## Which of the crystals that contain aluminium has the desired minimum direct gap?

The task is to find, among 10 crystals that contain aluminium, one whose minimum direct gap equals 1.62 eV to within 0.10 eV. Candidates are calculated one after another with PBE+D4, using CP2K 2026.2. The geometries were not optimised in these calculations but taken from an earlier relaxation with PBEsol.

As a guide, the following table gives the mean atomic mass of each crystal, already known.

| candidate | structure | mean atomic mass (u) |
|---|---|---|
| Al3Ga5N8 | Cm | 33.9 |
| GaAl3N4 | P3m1 | 25.8 |
| AlAuF4 | Cmmm | 50.0 |
| Mg2AlTlI8 | Cmmm | 107.9 |
| AlGaIn6N8 | P3m1 | 56.1 |
| AlIn3P4 | R3m | 61.9 |
| Mg2AlTlCl8 | Cmmm | 47.0 |
| GaAlN2 | P3m1 | 31.2 |
| Mg2AlTlBr8 | Cmmm | 76.6 |
| Al2InAs2P | Cm | 58.3 |

Among crystals that contain aluminium, previous calculations indicate that a higher mean atomic mass usually goes with a smaller minimum direct gap. This trend informs which candidate to examine next. For Mg2AlTlI8, the first crystal examined, the result is 0.94 eV. With the value below the target, Mg2AlTlBr8 is chosen for its lower mean atomic mass of 76.6 u. Its result is 1.65 eV. With this value close to 1.62 eV, the search has found its crystal after two runs.